## Target elastic constant C13 within a group of crystals that contain niobium

Target: an elastic constant C13 of 169.3 GPa, within 6.0 GPa. Candidates: 11 crystals that contain niobium. Each is calculated in turn with PET-OMat-S in UPET 0.3.1.

Formation energy for each candidate, from earlier calculations:

<table>
<tr><th>candidate</th><th>structure</th><th>formation energy (eV/atom)</th></tr>
<tr><td>TiNbCo2</td><td>P4/mmm</td><td>-0.26</td></tr>
<tr><td>NbW3CN3</td><td>P3m1</td><td>-0.40</td></tr>
<tr><td>NbAl5</td><td>P6_322</td><td>-0.22</td></tr>
<tr><td>NbAl10W</td><td>P312</td><td>-0.19</td></tr>
<tr><td>NbAl2Co8Ag</td><td>P3m1</td><td>-0.09</td></tr>
<tr><td>Nb3Co3SiGe2</td><td>P-62m</td><td>-0.47</td></tr>
<tr><td>ZrNb3Mo2C3</td><td>P3m1</td><td>-0.40</td></tr>
<tr><td>Nb2AgRu3</td><td>R-3m</td><td>0.23</td></tr>
<tr><td>ZrNb2MoN4</td><td>P3m1</td><td>-0.90</td></tr>
<tr><td>Nb3Co12W</td><td>P4/mmm</td><td>-0.13</td></tr>
<tr><td>NbCrC2</td><td>P4/mmm</td><td>-0.08</td></tr>
</table>

For crystals that contain niobium, earlier results indicate that the elastic constant C13 is mostly lower where the formation energy is higher. The search uses this to decide which candidate to try. Run 1 is NbCrC2. Its elastic constant C13 comes out as 73.8 GPa. Below the target. A lower formation energy is needed, so Nb3Co3SiGe2 comes next, with -0.47 eV/atom. Its result is 155.7 GPa. This is too low. The next candidate is ZrNb2MoN4, whose formation energy is lower, at -0.90 eV/atom. It gives 205.8 GPa. Status: no match. Expected formation energy range: -0.90 eV/atom to -0.47 eV/atom, from the results so far and the search rule. Untried candidates in this range: none. Closest result: Nb3Co3SiGe2, with 155.7 GPa.